At which biaxial strain in the (001) plane does the effective hole mass of MgTiO3 (C2/m) reach 2.96 mₑ, within 0.03 mₑ? Calculations with rSCAN in VASP answer this. The geometries come from an earlier relaxation with r2SCAN. The possible settings are 0, +1, +2 and +3 %. Values between them were not calculated.

The first run, at 0 %, gives 2.28 mₑ. A result that is too low at an extreme setting leaves settings on one side only. The search therefore continued with +1 %. This run gave 2.46 mₑ. A linear estimate from the last two runs puts the target near +3.8 %. The closest setting is +3 %, which gives 2.95 mₑ. This is within the tolerance, and the search ended.

All runs are given in the following table. They appear in the order in which they were made.

<table>
<tr><th>strain (%)</th><th>hole mass (mₑ)</th></tr>
<tr><td>0</td><td>2.28</td></tr>
<tr><td>1</td><td>2.46</td></tr>
<tr><td>3</td><td>2.95</td></tr>
</table>